## Electron affinity of AlN (zinc blende) as a function of thickness of a film with (110) faces

Calculations with PBE in GPAW 26.7.0 are used to identify the thickness of a film with (110) faces that brings the electron affinity of AlN (zinc blende) to 3.5 eV, within 0.1 eV. Calculations can be performed only at the following settings: 4.7, 6.2, 7.8 and 9.3 Å.

The search begins at 9.3 Å, where the result is 3.1 eV. At the limit of the range the value obtained was lower than required. The search therefore moves inward to 6.2 Å, for which the calculation gives 3.3 eV. The direction of the last step was correct, but its size was insufficient, so a run at 4.7 Å, beyond the previous setting, follows. It gives 3.6 eV. This value lies within the tolerance, and the search concludes.

The table that follows lists each run in the order in which it was made.

| thickness (Å) | electron affinity (eV) |
|---|---|
| 9.3 | 3.1 |
| 6.2 | 3.3 |
| 4.7 | 3.6 |